At which biaxial strain in the (001) plane does the minimum direct gap of TiS3 (P2_1/m) come to 1.91 eV, within 0.01 eV? Calculations with PBE0, run in VASP, are used to settle this. These calculations start from structures relaxed in a preceding step with PBE+D3(BJ). No runs can be made between the listed settings, which are -1, 0, +1 and +2 %.

The first run, at 0 %, gives 1.87 eV. As the result is too low and the direction of change is not yet known, the workflow tries +2 % next and obtains 1.95 eV.

From the last two points, a linear estimate places the target at roughly +1.0 %. The run at +1 %, the closest setting on offer, returns 1.91 eV. This meets the target within the allowed tolerance, and the search ends with three runs in total.